The task: find the biaxial strain in the (001) plane at which AlBN2 (Cm) has a mean nearest-neighbour distance of 1.588 Å, within 0.001 Å. We calculate with rev-vdW-DF2 in VASP. The answer has to come from a fixed set of settings, because runs are possible only at -1, -0.5, 0, +0.5 and +1 %.

At 0 %, our first run yields 1.591 Å. The last value is too high, and stretching a crystal usually moves its atoms apart. So we step to -0.5 %, where the calculation returns 1.588 Å. We are now within the tolerance, so no further run is needed. The search takes two runs in total.